### Identifying, among crystals that contain nitrogen, a crystal of given band gap

This search looks for a crystal with a band gap of 0.501 eV, within 0.060 eV, among 10 crystals that contain nitrogen. Each candidate is calculated separately with PBE as implemented in GPAW 26.7.0. The candidates and their known mean atomic mass are listed below.

```
candidate          mean atomic mass (u)
Al2In4Sb3N3 (Cm)                  76.71
YAl2InN4 (Pmm2)                   39.21
Ga5InN6 (P2/m)                    45.62
Sc2AlInN4 (C2/m)                  35.97
Mn3ZnN (Pm-3m)                    48.84
Al2InN3 (P3m1)                    35.13
ZnSnN2 (F-43m)                    53.03
Sc2AlIn2N5 (Imm2)                 41.66
YSc3In2N6 (Cm)                    44.79
In4AsN3 (P-43m)                   72.03
```

Within crystals that contain nitrogen, earlier results associate a higher mean atomic mass mostly with a smaller band gap, which guides the choice. Starting with Mn3ZnN, the calculated band gap is 0.000 eV. With the value too low, the next choice is Sc2AlInN4, whose mean atomic mass of 35.97 u is lower. The calculation gives 1.630 eV. A straight line through the last two results places the target at a mean atomic mass of about 44.88 u. Of the remaining candidates, YSc3In2N6 comes closest, at 44.79 u, and gives 0.993 eV. With the value too high, the next choice is Ga5InN6, whose mean atomic mass of 45.62 u is higher. The calculation gives 0.463 eV. The result agrees with the target of 0.501 eV within the tolerance, and this crystal is therefore the one that was sought.